Using Quantum ESPRESSO with PBEsol, I searched for the pressure at which the lattice parameter a of Re (hcp) comes to 2.750 Å, within 0.001 Å. For this check, the available settings are 0, 2, 4, 6 and 8 GPa, so the answer has to come from one of those.

At 4 GPa the result is 2.741 Å. The value so far is too low. Since pressure usually shortens the lattice parameters, the next run goes to 2 GPa, which gives 2.745 Å. A linear estimate gives about -0.5 GPa. The closest available setting is 0 GPa, with 2.750 Å. Good enough. The search ends here, after three runs in total.